Fe5Co3 (Cmmm): setting the volume per atom by adjusting the biaxial strain in the (001) plane

The aim was a volume per atom of 11.61 Å³ for Fe5Co3 (Cmmm), within 0.02 Å³, by adjusting the biaxial strain in the (001) plane. All runs were MEAM calculations in LAMMPS. The set-up only allows runs at -1.5, -0.75, 0, +0.75 and +1.5 %, so I can't check any intermediate values.

A first calculation at 0 % came out at 11.48 Å³. Because stretching a crystal usually gives it more volume, a value that is too low tells you which side of the range to search. I therefore went to +1.5 % and got 11.71 Å³. Going by a straight line through the two most recent runs, the target should lie near +0.85 %. I used the nearest available setting, +0.75 %, which gave 11.60 Å³. That falls within the tolerance, so no further runs were needed.